Target minimum direct gap among crystals of four elements

We look among 11 crystals of four elements for a minimum direct gap of 1.521 eV within 0.100 eV, calculating one candidate after another with optB88-vdW in VASP.

Known volumes per atom of the candidates, from earlier calculations:

| candidate | volume per atom (Å³) |
|---|---|
| Li2NbBiO6 (R3) | 11.975 |
| Sc2TaNbO8 (P2) | 11.801 |
| Ba2LuSbO6 (Fm-3m) | 14.866 |
| ScCuSeO (Pmm2) | 16.213 |
| InBAsN (Amm2) | 19.966 |
| Li2ScRhO4 (P-3m1) | 12.258 |
| Ba2HfTiO6 (P4/mmm) | 13.886 |
| In4SeC2S (I-4) | 21.906 |
| Al2InAsP2 (P3m1) | 23.428 |
| YScGaN3 (P3m1) | 11.900 |
| AlGaCu2O4 (P-3m1) | 10.709 |

Guide: for crystals of four elements, earlier results show a smaller minimum direct gap mostly where the volume per atom is larger. Start with InBAsN: 0.710 eV. Too low. Next is ScCuSeO, whose volume per atom is smaller (16.213 Å³). Result: 0.393 eV. ScCuSeO moves away from the target, so volume per atom is not the only factor. Continuing. As the result falls short of the target, we turned to YScGaN3, whose volume per atom is smaller (11.900 Å³). The calculated value is 1.884 eV. A straight line through the last two results puts the target at a volume per atom of about 12.950 Å³. Nearest among those left is Li2ScRhO4 (12.258 Å³), which gives 1.382 eV. Too low, hence Li2NbBiO6, with volume per atom 11.975 Å³, which is smaller. It gives 1.475 eV. So this crystal is the one sought.